Which of 9 crystals of space group F-43m has a maximum zone-centre phonon frequency without LO shift of 204 cm⁻¹, within 30 cm⁻¹? The maximum zone-centre phonon frequency without LO shift is calculated with PBE in the unnamed code, one candidate at a time. Known mean atomic mass of each candidate:

| candidate | mean atomic mass (u) |
|---|---|
| AgAu2Pd | 152 |
| NiAgAu2 | 140 |
| BaNaTiBiO6 | 51 |
| TaTeS | 114 |
| CaLaAgTeO6 | 51 |
| CsLiWO4 | 55 |
| MoTeS | 85 |
| HfSiO4 | 45 |
| BaCaHfTiO6 | 50 |

Earlier results for crystals of space group F-43m show that those with a higher mean atomic mass mostly have a lower maximum zone-centre phonon frequency without LO shift. This guides the choice.

Start with CsLiWO4: 953 cm⁻¹.

Too high. Next is NiAgAu2, whose mean atomic mass is higher (140 u). Result: 160 cm⁻¹.

The result is too low. TaTeS, with the lower mean atomic mass of 114 u, follows and gives 379 cm⁻¹.

Result: none found. The results so far and the search rule place the wanted mean atomic mass between 114 u and 140 u, but no untried candidate lies in that range. Closest: NiAgAu2, with 160 cm⁻¹.